We want to find the strain along [1-100] under uniaxial stress at which GaInSe2 (R3m) attains a volume per atom of 27.77 Å³, to within 0.03 Å³. This is done with a series of calculations using rev-vdW-DF2 in VASP. The settings available for the runs are limited to 0, +1.5, +3 and +4.5 %.

The first run, at +1.5 %, gives 27.42 Å³.
The result up to this point is too low. It is known that stretching a crystal usually gives it more volume, so the setting has to be shifted accordingly, and with +3 % the calculation gives 27.60 Å³.
If the last two results are joined by a straight line, the target falls at about +4.4 %. The closest setting on offer is +4.5 %, which gives 27.78 Å³.
That is within the tolerance around the target of 27.77 Å³, which brings the search to an end.